Using rigid-ion Morse in LAMMPS, we determined the strain along [0001] under uniaxial stress required for the volume per atom of Mg2TiGeO6 (R3) to equal 10.300 Å³ within 0.010 Å³. Runs are available at -1.6, -0.8, 0, +0.8 and +1.6 % and at no other settings.

We began at 0 %, which yielded 10.242 Å³.

The next setting, +1.6 %, was selected on physical grounds: the value so far was too low, and stretching a crystal usually gives it more volume. This run gave 10.351 Å³.

The last two results, joined by a straight line, point to about +0.85 %. A calculation at the nearest available setting, +0.8 %, gave 10.296 Å³.

The result is within the tolerance, and no further runs were needed. In total the search took three runs.